**Target density for CaZn2Cu3 (Cmmm): search over strain along [100] under uniaxial stress**

For CaZn2Cu3 (Cmmm), the strain along [100] under uniaxial stress giving a density of 6.46 g/cm³ within 0.01 g/cm³ is located by calculations with r2SCAN in VASP 6.6.1. Runs can be performed at -3, -1.5, 0, +1.5 and +3 %, and at no other setting.

A first calculation at -1.5 % gives 6.42 g/cm³.

It is known that stretching a crystal usually lowers its density. As the value was too low, the search moved to -3 %, and the result was 6.46 g/cm³. The deviation from the target is within the tolerance. The search therefore ends.